Goal: a density of 8.789 g/cm³ for PbTiO3 (P4mm), within 0.050 g/cm³, by choosing the pressure. Method: r2SCAN, run in VASP. Runs are available only at 0, 4, 8 and 16 GPa.

We begin at 0 GPa. The result is 7.714 g/cm³. So far the value is too low. We know that pressure raises the density. The search therefore moves to 8 GPa. The result is 8.454 g/cm³.

We moved in the right direction, but too little. The next setting, 16 GPa, goes further. The result is 8.809 g/cm³. The result is close enough to 8.789 g/cm³. The search is complete after three runs. Interpolation gives about 15.55 GPa as the setting for exactly 8.789 g/cm³.